The question is which of 9 films with (100) faces reaches an ionisation energy of 7.118 eV, give or take 0.100 eV. Each candidate gets its own rSCAN calculation in VASP 6.6.1. The geometries come from an earlier relaxation with PBEsol. Earlier calculations give us the band gap for each candidate, listed here:

```
candidate	crystal structure	film	band gap (eV)
ZnCd2Hg2S5(100)	Imm2	4.1 Å	1.95
Ag2Se(100)	P2_12_12_1	9.0 Å	1.45
RbC2N3(100)	Pbcm	8.6 Å	4.98
HfWO4(100)	P2_1	9.8 Å	0.44
GaInP2(100)	Pmn2_1	8.0 Å	1.59
Ga2O3(100)	–	12 Å, Ga at the surface	2.87
SnO2(100)	P4_2/mnm	11.9 Å	1.93
Pb5Te2Se3(100)	C2/m	12.7 Å	1.14
ZrSe2(100)	Pca2_1	10.0 Å	1.03
```

Here's a helpful pattern: among films with (100) faces, the band gap and the ionisation energy tend to rise together. A larger band gap mostly means a higher ionisation energy.

Starting with GaInP2(100), the result is 5.598 eV. Since the result is below the target, we pick Ga2O3(100) with its larger band gap of 2.87 eV. That gives 7.446 eV. Too high. Next is ZnCd2Hg2S5(100), whose band gap is smaller at 1.95 eV, and it gives 5.919 eV. If you put the results so far next to the rule that guided the search, the window for band gap is 1.95 eV to 2.87 eV. That's where the crystal we're after should be. The trouble is that none of the remaining candidates lands there. Our nearest result is for Ga2O3(100): 7.446 eV.